Question: what biaxial strain in the (001) plane gives TaNb5Al4Mo6 (C2) a density of 8.2 g/cm³, within 0.1 g/cm³? The runs below use r2SCAN as implemented in VASP 6.6.1. The settings I can compute are limited to -2.4, -1.2, 0, +1.2 and +2.4 %.

My first run is at 0 %. It gives 8.5 g/cm³.

My current result is too high, and stretching a crystal usually lowers its density. I therefore chose +1.2 % and obtained 8.4 g/cm³.

A straight line through the last two runs reaches the target at about +3.6 %. The nearest available setting is +2.4 %, which gives 8.2 g/cm³.

This meets the target within the tolerance, which ends the search after three runs.